Substitution energy across point defects in crystals that contain antimony: looking for a match to the target

The goal here is to find, among 10 point defects in crystals that contain antimony, one with a substitution energy of 0.8 eV, within 0.1 eV. Candidates were calculated one after another with r2SCAN+rVV10 in the unnamed plane-wave code.

Below, each candidate is listed with its distance to the site's neighbours as found in earlier calculations.

| candidate | crystal structure | defect | mean distance to neighbours (Å) |
|---|---|---|---|
| Bi3SbSe3 | P2_1/m | As-doped, cell of 28 atoms | 2.91 |
| Al8SbAs7 | C2 | Ga-doped, cell of 32 atoms | 2.49 |
| PbSb2O6 | P-31m | Sn-doped, cell of 54 atoms | 2.06 |
| AgSbS | Pnma | N-doped, cell of 24 atoms | 2.13 |
| BiSbTe2Se | P1 | Sn-doped, cell of 30 atoms | 2.99 |
| MgTiNi2Sb2 | I-42d | Cu-doped, cell of 24 atoms | 2.62 |
| Bi4Sb2Te9 | C2/m | Ge-doped, cell of 30 atoms | 3.04 |
| Sb2TeSe2 | R3m | Bi-doped, cell of 35 atoms | 2.96 |
| Sn2Sb2Te4S | P-3m1 | Br-doped, cell of 36 atoms | 3.21 |
| GeSb4Te6S | P-3m1 | Hg-doped, cell of 48 atoms | 3.08 |

Within point defects in crystals that contain antimony, the distance to the site's neighbours and the substitution energy have mostly moved in opposite directions in earlier results: a larger distance to the site's neighbours, a lower substitution energy. That helps decide where to look.

The first candidate is N-doped AgSbS, whose substitution energy comes out at 2.8 eV. The result lies above the target. We therefore moved to a larger distance to the site's neighbours and tried Ge-doped Bi4Sb2Te9 (3.04 Å), which gives 0.5 eV. A straight-line estimate through the last two results lands at a distance to the site's neighbours of about 2.92 Å. Since As-doped Bi3SbSe3, at 2.91 Å, is closest among the rest, it was run next and gave 0.8 eV. The search is finished: this is the crystal that was sought, found after three runs.